We look for a crystal with an elastic constant C44 of 25.5 GPa, within 3.0 GPa, among 12 crystals that contain gallium, calculating one candidate after another with PBE in VASP 6.6.1. Previous calculations supply the volume per atom of all the candidates, gathered in the table below.

\begin{tabular}{lrr}
\hline
candidate & structure & volume per atom (Å³) \\
\hline
GaAlP2 & R3m & 20.9 \\
YGa2N3 & P-3m1 & 11.4 \\
AlGaIn2P4 & P-42m & 23.5 \\
Ga3As2P & P3m1 & 22.8 \\
Mn6Ga2CN & P4/mmm & 10.9 \\
Ga2CdSe4 & I-4 & 27.0 \\
GaIn2Sb3 & I-4m2 & 34.3 \\
GaAlN2 & P3m1 & 11.2 \\
Li2GaPt & F-43m & 13.9 \\
Ga3AlN4 & Pm-3m & 9.4 \\
Al4GaP5 & I-4m2 & 20.9 \\
ScGa3O6 & R3 & 10.6 \\
\hline
\end{tabular}

The choice is guided by what earlier results show for crystals that contain gallium: those with a larger volume per atom mostly have a lower elastic constant C44.

Beginning with GaAlP2, we obtain an elastic constant C44 of 43.5 GPa. The last result is too high. Going to a larger volume per atom means AlGaIn2P4, with 23.5 Å³, and its result is 49.9 GPa. Here the rule of thumb fails: the value for AlGaIn2P4 moves away from the target, so the volume per atom cannot be all that matters. The search carries on. To bring the value down, the next choice has a larger volume per atom: Ga2CdSe4, at 27.0 Å³, giving 26.6 GPa. This is the crystal being sought, so the search ends here.